Task: find the thickness of a film with (110) faces at which the surface energy of AlAs (zinc blende) reaches 0.700 J/m², within 0.004 J/m². Calculations with PBE in ABINIT answer this. The available settings are 4.1, 8.1, 12.2 and 16.2 Å, and nothing in between can be run.

Run one: 12.2 Å, giving 0.712 J/m². Too high so far. With a single point the direction is unknown, so 8.1 Å is tried next, giving 0.701 J/m². This lies within the tolerance. Done in two runs.